## Finding the biaxial strain in the (100) plane that gives In8TeSe6S (Cm) a chosen minimum direct gap

We want the minimum direct gap of In8TeSe6S (Cm) to come to 1.151 eV, give or take 0.030 eV, by changing the biaxial strain in the (100) plane. Each run is a calculation with r2SCAN in the unnamed code. A relaxation with r2SCAN+D3(BJ) preceded these calculations and provided the crystal structures. Only the following settings are available for runs: -1.6, -0.8, 0, +0.8 and +1.6 %.

The first run, at 0 %, gives 0.834 eV.

The first value lies below the target. To learn which way to move, we add a run at -1.6 %, giving 1.150 eV.

We have reached the target of 1.151 eV within the tolerance, which ends the search.